### Worked example: choosing among elemental crystals by Debye temperature

The task is to pick from 10 elemental crystals the one whose Debye temperature comes within 20.00 K of 209.43 K. Calculations with r2SCAN in GPAW are run for one candidate at a time. The table below lists, for each candidate, the mean nearest-neighbour distance obtained in earlier calculations.

| candidate | structure | mean nearest-neighbour distance (Å) |
|---|---|---|
| Ni | fcc | 2.4617 |
| Si | diamond | 2.3596 |
| Te | P3_121 | 2.8223 |
| W | bcc | 2.7479 |
| Te | P3_221 | 2.8255 |
| Mo | bcc | 2.7317 |
| Si | P6_3/mmc | 2.3548 |
| Ti | fcc | 2.9046 |
| Si | Ia-3 | 2.3204 |
| Ge | Pm-3m | 2.6736 |

For elemental crystals, earlier results indicate that mean nearest-neighbour distance and Debye temperature mostly run against each other. A larger mean nearest-neighbour distance tends to mean a smaller value of Debye temperature, and we let this steer the search.

The search opens with Si (P6_3/mmc), whose Debye temperature is 653.38 K. Since the result is too high, we choose Te (P3_221), whose mean nearest-neighbour distance of 2.8255 Å is larger. The calculation gives 140.01 K. A straight line through the last two results puts the target at a mean nearest-neighbour distance of about 2.7619 Å. Of the candidates left, W comes nearest with 2.7479 Å, and it gives 380.27 K. A linear estimate from the last two points places the target at a mean nearest-neighbour distance of roughly 2.8031 Å. We therefore take Te (P3_121) (2.8223 Å), the nearest of those left, and obtain 142.07 K. Having completed four runs, we can state the outcome of the exercise. The rule of the search, read against the results obtained, requires a mean nearest-neighbour distance between 2.7479 Å and 2.8223 Å if the crystal is to reach 209.43 K. Since none of the remaining candidates has a mean nearest-neighbour distance in that range, the search stops here without a match, the nearest result being 142.07 K for Te (P3_121).